The biaxial strain in the (100) plane at which KPH2SO3 (Cm) reaches a given minimum direct gap

Search for the biaxial strain in the (100) plane that brings the minimum direct gap of KPH2SO3 (Cm) to 4.570 eV, within 0.006 eV. The values are calculated with PBEsol in VASP. Only the following settings are available: 0, +1, +2 and +3 %.

First run: 0 %, giving 4.696 eV. The first run used a setting at one end of the range. Its result was too high. Only settings on one side remain. The next run uses +2 % and gives 4.608 eV. The last two runs define a straight line. It hits the target near +2.9 %. The run at +3 %, the nearest setting, gives 4.566 eV. The result is close enough to the target 4.570 eV. No further run is needed.